**Search for a target maximum zone-centre phonon frequency without LO shift among crystals of space group Immm**

We sought the crystal among 12 crystals of space group Immm whose maximum zone-centre phonon frequency without LO shift is 174.7 cm⁻¹, within 20.0 cm⁻¹. The maximum zone-centre phonon frequency without LO shift was calculated for one candidate at a time with PET-OMat-S in UPET 0.3.1. For all candidates, the mean atomic mass is known in advance, as listed below.

```
candidate,mean atomic mass (u)
TiTaSi2,71
Sc2AlP3,35
ReW3,184
Mg2ZnTeSe2,67
NbCr4N5,37
SnPb2Se2S,121
Fe2WB4,48
AlIn5As6,88
Hf4NbN5,88
ZrTi2N3,38
Sr2PdO3,55
HfTi2C3,52
```

The search is guided by a trend seen in earlier results for crystals of space group Immm. In these, a higher mean atomic mass is mostly accompanied by a lower maximum zone-centre phonon frequency without LO shift. ZrTi2N3 was calculated first and gave a maximum zone-centre phonon frequency without LO shift of 551.1 cm⁻¹. To lower the result, the next candidate needed a higher mean atomic mass. SnPb2Se2S, with 121 u, gave 173.9 cm⁻¹. It is therefore the crystal that was looked for. The search required two runs.